Finding the pressure that gives ZrO2 (fluorite) the wanted maximum zone-centre phonon frequency without LO shift

This section looks for the pressure that brings the maximum zone-centre phonon frequency without LO shift of ZrO2 (fluorite) to 756 cm⁻¹ within 3 cm⁻¹. Each run is a rigid-ion Morse calculation in LAMMPS. The settings we are able to run are 0, 4, 8, 12 and 16 GPa, and no others.

At 0 GPa, our first calculation gives 714 cm⁻¹. The first run used the setting at one end of the range, and its result was too low. That leaves only the settings on one side, so the next run uses 4 GPa, which gives 728 cm⁻¹.

The linear estimate from the last two runs is about 12.0 GPa. At 12 GPa, the nearest available setting, we get 755 cm⁻¹. This value is close enough to the target, and we stop after three runs.